Which pressure gives CrSi2 (P6_222) a volume per atom of 11.57 Å³, to within 0.01 Å³? r2SCAN runs in GPAW settle this. The accessible settings are limited to 0, 1.5, 3 and 4.5 GPa.

A first run at 0 GPa yields 11.64 Å³. The result so far is too high. As pressure lowers the volume per atom, the search moves to 3 GPa, which yields 11.49 Å³. By a straight line through the last two points, the target lies at about 1.4 GPa. 1.5 GPa is nearest and gives 11.57 Å³. The target 11.57 Å³ is met within the tolerance, and the search ends.